**Screening crystals that contain selenium by density**

Candidates: 10 crystals that contain selenium. Target density: 7.5 g/cm³, within 0.1 g/cm³. Method: PBE+D3(BJ) in GPAW, one candidate at a time. Each candidate's mean atomic mass is listed below. No calculation is needed for it.

```
candidate       structure  mean atomic mass (u)
VMo3Se3S5            P3m1                 61.33
ZrReSe4             P-6m2                 98.89
ZrSe2              Pca2_1                 83.06
W2Mo2SeS7              Pm                 71.91
Hf5Se7S3               Cm                102.76
Li2Se        antifluorite                 30.95
ZrPtSe2S2            P2/m                 84.73
In6Te2SeS3             Cm                 93.27
HfW2MoSe4S4            Pm                 90.52
HfSnSe3S             P3m1                 94.36
```

Earlier results for crystals that contain selenium show a trend. Those with a higher mean atomic mass mostly have a higher density. This guides the choice. ZrPtSe2S2 is calculated first. It gives 6.6 g/cm³. This undershoots. The search turns to ZrReSe4, whose mean atomic mass is higher at 98.89 u. The result is 7.5 g/cm³. The result matches 7.5 g/cm³. This crystal is the answer.